# Finding the pressure that gives CdSnSbI (Pmmn) a target lattice parameter c

I look for the pressure that gives CdSnSbI (Pmmn) a lattice parameter c of 12.775 Å, within 0.020 Å. Method: LDA, run in CP2K 2026.2. The available settings are 0, 0.5, 1, 1.5 and 2 GPa, and nothing in between.

At 1 GPa the result is 12.942 Å. So far the result is too high. I know that pressure usually shortens the lattice parameters. That points to 1.5 GPa, and there I got 12.853 Å.

The last two points, joined by a straight line, put the target near 1.94 GPa. Closest available: 2 GPa. It gives 12.775 Å. Done. 2 GPa gives 12.775 Å, close enough to 12.775 Å.